At what thickness of a film with (0001) faces does the band gap of Sc2O3 (P-3m1) come to 3.52 eV, within 0.02 eV? This is settled by calculations with LDA in CP2K. Before these calculations, the structures were relaxed with PBEsol. Calculations are available only at 5.5, 11.1, 16.6 and 22.2 Å.

At 16.6 Å, the first run yields 3.62 eV. The value exceeds the target, and the way to go is not yet known. A run at 22.2 Å gives 3.52 eV. With this value inside the tolerance, no further runs are needed.